## Searching crystals of two elements for a crystal with a given density

Our aim is a crystal with a density of 6.363 g/cm³, within 0.300 g/cm³, among 12 crystals of two elements. We calculate candidates one after the other with WC in Quantum ESPRESSO.

The following table gives the known mean atomic mass for each candidate.

```
candidate    structure  mean atomic mass (u)
AlMo2         fluorite                  73.0
LiCl         rock salt                  21.2
MnAl         CsCl type                  41.0
LaP          rock salt                  84.9
Si3Bi            Im-3m                  73.3
FeO          rock salt                  35.9
Pt3Ir           P4/mmm                 194.4
TiN          rock salt                  30.9
CdAu         NiAs type                 154.7
NbRu            P4/mmm                  97.0
ZrCo2      cubic Laves                  69.7
Cs2O              R-3m                  93.9
```

The choice follows a trend from earlier results for crystals of two elements: where the mean atomic mass is higher, the density is mostly higher. The search begins with Pt3Ir. Its density is 21.666 g/cm³. The last value lies above the target, so the next candidate needs a lower mean atomic mass. We choose FeO (35.9 u), which gives 6.221 g/cm³. With this result the crystal matches 6.363 g/cm³, and the search stops after two runs.